Finding the biaxial strain in the (0001) plane that gives InGeTe3 (R-3) its wanted density

For InGeTe3 (R-3), we search for the biaxial strain in the (0001) plane that brings the density to 6.080 g/cm³, within 0.020 g/cm³. Each run uses rev-vdW-DF2 in Quantum ESPRESSO. The available runs use -4.5, -3, -1.5 and 0 %, and nothing lies in between.

Starting at 0 %, we find 5.958 g/cm³.

The current result is too low. Since stretching a crystal usually lowers its density, the next run moves to -1.5 %, which gives 6.078 g/cm³.

The search ends here, since the result matches 6.080 g/cm³ within the tolerance.